## A target mean nearest-neighbour distance among crystals of space group I4/mmm

This search goes through 16 crystals of space group I4/mmm for a mean nearest-neighbour distance of 2.5264 Å, within 0.0500 Å. PBE calculations in VASP 6.6.1 treat one candidate at a time.

Candidates with their known mean atomic mass:

| candidate | mean atomic mass (u) |
|---|---|
| Nd2CoO4 | 59 |
| Al2O3 | 20 |
| Zr2HfS6 | 61 |
| CaPd2P2 | 63 |
| MnFe3Pt4 | 125 |
| PdBi2 | 175 |
| Zr2HfC3 | 66 |
| Co3Ni2Si10 | 38 |
| Al2InN3 | 35 |
| Ge | 73 |
| Zr2Nb2N3 | 59 |
| LaCo2P2 | 64 |
| LiAu2Sb2 | 129 |
| Zr2HfCN2 | 67 |
| SrC2 | 37 |
| Zr3Hf2O10 | 53 |

Earlier results for crystals of space group I4/mmm show that those with a higher mean atomic mass mostly have a larger mean nearest-neighbour distance. This guides the choice of candidate.

Zr2HfC3 comes first. Its mean nearest-neighbour distance is 2.3339 Å. Too low. Next comes Ge, with a higher mean atomic mass of 73 u. Result: 2.4952 Å. The result lies within the tolerance, so this is the crystal being sought.